Which strain along [010] under uniaxial stress gives Ta2PtWSi4 (Pm) a transverse strain of 0.489 %? We accept results within 0.070 %. The calculations use UPET with PET-OMAD-S. We can only run the calculation at -1.5, -0.75, +0.75 and +1.5 %. No other settings are available.

The first setting is −0.75 %. It gives 0.315 %. From physics we know that a crystal that is stretched in one direction usually shrinks across it. The current value is too low, so we move to −1.5 %. The result is 0.665 %. No setting meets the target. The target of 0.489 % lies between the results for −1.5 % and −0.75 %, which are neighbours. Neither result is within the tolerance. The closest is −0.75 %, with 0.315 %. A straight line between the two results reaches 0.489 % at about −1.12 %.